A crystal with a set longitudinal speed of sound among crystals of two elements

Which of 11 crystals of two elements has a longitudinal speed of sound of 7.190 km/s, within 0.200 km/s? The longitudinal speed of sound is calculated for one candidate at a time, with MACE-MPA-0 in MACE. The mean atomic mass is already known for every candidate:

<table>
<tr><th>candidate</th><th>structure</th><th>mean atomic mass (u)</th></tr>
<tr><td>Ti2N</td><td>rutile</td><td>37</td></tr>
<tr><td>NbTe4</td><td>P4/mcc</td><td>121</td></tr>
<tr><td>YNi3</td><td>Cu3Au type</td><td>66</td></tr>
<tr><td>NiSe</td><td>NiAs type</td><td>69</td></tr>
<tr><td>Co3Tc</td><td>Imm2</td><td>68</td></tr>
<tr><td>GeSe</td><td>rock salt</td><td>76</td></tr>
<tr><td>CoPt</td><td>Pmma</td><td>127</td></tr>
<tr><td>NiAs2</td><td>fluorite</td><td>70</td></tr>
<tr><td>Sb7As</td><td>R3m</td><td>116</td></tr>
<tr><td>Ta5Nb</td><td>P-3m1</td><td>166</td></tr>
<tr><td>MnFe7</td><td>P-6m2</td><td>56</td></tr>
</table>

Known trend for crystals of two elements: as mean atomic mass rises, longitudinal speed of sound mostly falls. The choice of candidates follows this.

The first candidate is YNi3. Its longitudinal speed of sound comes out as 5.199 km/s. Too low. So the next pick has a lower mean atomic mass. Ti2N, with 37 u, gives 8.516 km/s. Linear estimate: mean atomic mass about 49 u. Closest left: MnFe7, at 56 u. Value: 6.136 km/s. Search closed with no hit. Lower bound on mean atomic mass: 37 u. Upper bound: 56 u. Both come from the results so far and the rule behind the search. The untried candidates all lie outside these bounds. Nearest result: MnFe7, 6.136 km/s.